The aim is a formation energy of -2.4151 eV/atom, within 0.0800 eV/atom, among 12 crystals that contain titanium. Each candidate gets its own PBEsol calculation in VASP 6.6.1. From earlier runs, the mean nearest-neighbour distance of each candidate is as follows.

```
candidate   structure  mean nearest-neighbour distance (Å)
TiTaAl4Ni2       Pmm2                                2.543
Ti2RuMo        P4/mmm                                2.661
Ti4TaC5        I4/mmm                                2.133
TiNbO4           Imm2                                1.890
ScTi2B6          R-3m                                1.969
TiW2CN2            Cm                                2.147
Ti2Al3Co         P4mm                                2.601
Ti2SnPb3O9         Pm                                2.032
ZrTiSeS3         Amm2                                2.447
LiTiRh2       Heusler                                2.572
MgTiB4           Pmmm                                1.964
TiMoC            P31m                                2.094
```

Earlier results for crystals that contain titanium show that those with a larger mean nearest-neighbour distance mostly have a higher formation energy. This guides the choice among the candidates. For TiMoC, the first candidate, the calculated formation energy is -0.5563 eV/atom. With the value too high, TiNbO4 comes next for its smaller mean nearest-neighbour distance of 1.890 Å, and it gives -2.8063 eV/atom. The two most recent results, joined by a straight line, point to a mean nearest-neighbour distance of roughly 1.925 Å. MgTiB4, with 1.964 Å, is the nearest remaining candidate, and its calculation gave -0.5658 eV/atom. All three runs are done, and the search stops without a crystal that meets the target of -2.4151 eV/atom. By the rule we followed and the values in hand, the mean nearest-neighbour distance should lie between 1.890 Å and 1.964 Å. Among the candidates not yet tried, none lies there. Best so far: TiNbO4, with -2.8063 eV/atom.